At which pressure does the volume per atom of MgZnO2 (C2/m) reach 9.490 Å³, within 0.030 Å³? We answer this with SevenNet-0 calculations in SevenNet. The search is limited to the settings 0, 2.5, 5, 7.5 and 10 GPa.

The search begins at 0 GPa, with a result of 9.901 Å³.

Because pressure lowers the volume per atom, a result that is too high points to 2.5 GPa as the next setting. That run gives 9.751 Å³.

A linear estimate from the last two runs puts the target near 6.8 GPa. We run at 7.5 GPa, the closest available setting, and obtain 9.483 Å³.

The result matches the target of 9.490 Å³ within the tolerance, and the search stops after three runs.